Calculations with WC in SIESTA are made, one candidate after another, to find which of 11 crystals of three elements reaches a minimum direct gap of 0.6 eV within 0.1 eV. These calculations start from structures that had been relaxed with r2SCAN.

The mean atomic mass is already known for each candidate and is listed below:

| candidate | structure | mean atomic mass (u) |
|---|---|---|
| YScO3 | R-3c | 36 |
| Na5LiC6 | Imm2 | 16 |
| PbZrO3 | Amm2 | 69 |
| InAgO2 | R-3m | 64 |
| Zn3HgS4 | P3m1 | 66 |
| WSnO5 | Cm | 55 |
| SrMg2P2 | P-3m1 | 40 |
| CsAuBr3 | I4/mmm | 114 |
| K3TaO8 | I-42m | 36 |
| In2BP3 | I-4m2 | 56 |
| Al5BN6 | P3m1 | 19 |

For crystals of three elements, previous results indicate that the minimum direct gap is mostly smaller where the mean atomic mass is higher. The choice of the next candidate is based on this trend.

1. The first calculation concerns YScO3, and the result is 3.7 eV.
2. A higher mean atomic mass is called for, as the last value was too high. For CsAuBr3, with a mean atomic mass of 114 u, the calculation gives 0.6 eV.

The calculation for CsAuBr3 gives 0.6 eV, which satisfies the target of 0.6 eV. In all, two runs were made.